# Selecting crystals of two elements by their transverse speed of sound: a worked example

The question is which of 12 crystals of two elements reaches a transverse speed of sound of 1.0 km/s, to within 0.1 km/s. Each candidate is calculated separately with PBEsol, using ABINIT.

From earlier calculations, the volume per atom of every candidate is already known:

```
candidate    structure  volume per atom (Å³)
AlIr         CsCl type                 13.39
AlRh         CsCl type                 13.13
PbTe         rock salt                 33.45
VN           rock salt                  8.45
YN         zinc blende                 17.85
LiF           wurtzite                  9.95
SiSn             P-6m2                 26.86
LiH          rock salt                  7.88
SiSn       zinc blende                 26.96
CsAu         CsCl type                 36.33
HfOs         CsCl type                 16.75
AlCo         CsCl type                 11.30
```

For crystals of two elements, earlier results give a useful rule: when the volume per atom is larger, the transverse speed of sound is mostly lower. The choice below follows this rule.

1. We start with SiSn (P-6m2), which gives 2.8 km/s.
2. The value exceeds the target, so a crystal with a larger volume per atom comes next. For CsAu, with 36.33 Å³, the result is 1.0 km/s.

The result lies within the tolerance around the target, which makes this crystal the answer to the search.